Selection of crystals that contain nickel by density

Which of 10 crystals that contain nickel has a density of 9.35 g/cm³, within a tolerance of 0.20 g/cm³? To answer this, the density is computed for each candidate in turn with PBEsol in VASP.

The following table lists the candidates together with their mean atomic mass, which is already known.

```
candidate    structure  mean atomic mass (u)
FeNi2Pd         P4/mmm                  69.9
NbNiSi4           R-3m                  44.0
Fe3CoNiPt         P4mm                  80.0
LiZn2Ni        Heusler                  49.1
Co2Ni3            Immm                  58.8
GaNi9Ge2         P-3m1                  61.9
CoNiPt2          I-4m2                 126.9
MnAlFeNi         F-43m                  49.1
NiRu5            P-6m2                  94.0
Ni3Pt3Si2Ge         Pm                  98.9
```

Earlier results for crystals that contain nickel show that those with a higher mean atomic mass mostly have a higher density, and this tendency guides the choice of candidates. The search begins with MnAlFeNi, for which the calculation gives 7.19 g/cm³. The value lies below the target. The next candidate is therefore FeNi2Pd, with a higher mean atomic mass of 69.9 u, and its calculation yields 9.85 g/cm³. A linear estimate from the last two results puts the target near a mean atomic mass of 66.0 u. Of the candidates still available, GaNi9Ge2, at 61.9 u, is closest, and its calculation yields 9.38 g/cm³. The value lies within the tolerance of the target, and the crystal sought has been identified after three runs.